Using rVV10 in the unnamed plane-wave code, I looked for the share of S replaced by Se at which the lattice parameter a of WMo3S8 (Imm2) equals 3.2216 Å to within 0.0030 Å. I could only run the calculations at 0, 12.5, 50, 75 and 100 %, so the answer has to come from those settings.

I began with 75 %, which gives 3.3189 Å. That is too high, and one run does not tell me which way to go, so I tried 50 % next. It gives 3.2844 Å.

A straight line through the last two runs reaches the target at about 4 %. The nearest setting available is 0 %, and it gives 3.2151 Å. The target lies between the results at 0 % and 50 %, so I tried 12.5 %, which lies between them. It gives 3.2319 Å. In the end no setting did the job. 0 % and 12.5 % are neighbours in the range, and the target of 3.2216 Å lies between their results, but neither lands within the tolerance. The closer of the two is 0 %, with 3.2151 Å. A straight line between them would reach the target at about 5 %.

For completeness, here are all the runs described above, in the order I made them.

```
share replaced (%)   a (Å)
75                  3.3189
50                  3.2844
0                   3.2151
12.5                3.2319
```